Finding a crystal with a target elastic constant C33 among crystals that contain oxygen

This section identifies a crystal among 12 crystals that contain oxygen whose elastic constant C33 equals 99.86 GPa within 7.00 GPa. Each candidate is calculated in turn with MACE-MPA-0 in MACE.

We list the formation energy of all candidates, taken from earlier calculations, in the table below.

| candidate | formation energy (eV/atom) |
|---|---|
| Cs3CuO (P6_3/mmc) | −0.4786 |
| LuTaO4 (I-4m2) | −3.4443 |
| CeAsO (P4/nmm) | −2.1858 |
| Sr2YRuO6 (R-3) | −2.5794 |
| AlCuO2 (R3m) | −1.7913 |
| Ba2ZrHfO6 (P4/mmm) | −3.4529 |
| LiTiO3 (P4mm) | −2.4042 |
| Cs2K3AgTeO2 (P-4m2) | −1.0310 |
| LiAsO2 (R-3m) | −1.3119 |
| BaRuSO2 (P4/mmm) | −1.2767 |
| NaCu3O2 (R-3m) | −0.7288 |
| NaLi3Nb2Sb2O12 (R3) | −2.1916 |

The choice of candidates follows a trend seen in earlier results for crystals that contain oxygen. In these, a higher formation energy usually comes with a lower elastic constant C33.

For LiTiO3, the first candidate, the calculation gives 222.41 GPa. The value exceeds the target. We therefore choose Cs2K3AgTeO2, whose formation energy is higher at −1.0310 eV/atom, and obtain 45.96 GPa. A linear estimate from the last two results places the target near a formation energy of −1.4505 eV/atom. The nearest remaining candidate, LiAsO2 with −1.3119 eV/atom, yields 104.74 GPa. The value matches the target of 99.86 GPa within the tolerance, so this crystal ends the search after three runs.